The question is which of 12 crystals that contain gallium has a formation energy of -0.161 eV/atom within 0.030 eV/atom. To answer it, we calculate the formation energy with PET-OMat-S+D3(BJ) in UPET 0.3.1, taking the candidates one by one.

From earlier calculations we already know the volume per atom of each candidate, as listed in the following table.

| candidate | structure | volume per atom (Å³) |
|---|---|---|
| Ga3AlN4 | P3m1 | 11.23 |
| AlGa3S6 | R3 | 17.83 |
| Ga4Sb2AsP | I-42m | 25.06 |
| GaSb3Te5Se | Pm | 29.37 |
| Sc2Al2GaInN6 | Cm | 12.64 |
| AlGaCu2S4 | I-4 | 18.22 |
| AlGa9In2N12 | P31m | 12.07 |
| GaSb | wurtzite | 28.83 |
| Ga4TeSe3 | P3m1 | 25.79 |
| Al5Ga3Sb8 | Cm | 29.03 |
| Ga3Fe | P4_2/mnm | 15.58 |
| Sc2Ga3InN6 | P3m1 | 10.64 |

Since earlier results for crystals that contain gallium mostly pair a larger volume per atom with a higher formation energy, we can use the volume per atom to steer the search among these candidates.

The first candidate is Sc2Ga3InN6, and the calculation gives a formation energy of -0.743 eV/atom. As the last result is too low, we pick Ga4Sb2AsP, whose volume per atom of 25.06 Å³ is larger, and find -0.171 eV/atom. That falls within the tolerance, so the search ends here with this crystal after two runs.